**Setting the minimum direct gap of AlGa5N6 (P3m1) by varying the biaxial strain in the (0001) plane**

At which biaxial strain in the (0001) plane does the minimum direct gap of AlGa5N6 (P3m1) reach 3.402 eV, within 0.020 eV? Runs with HSE06@PBE in GPAW 26.7.0 answer this. Geometries come from a prior relaxation with PBEsol. The choice is limited to 0, +0.8, +1.6 and +2.4 %, since calculations are possible at these settings and at no others.

Starting at +1.6 %, the result is 3.288 eV.

The value is too low. One run gives no direction, so the next run is at +0.8 %, giving 3.412 eV.

This is within the tolerance. The search is complete after two runs.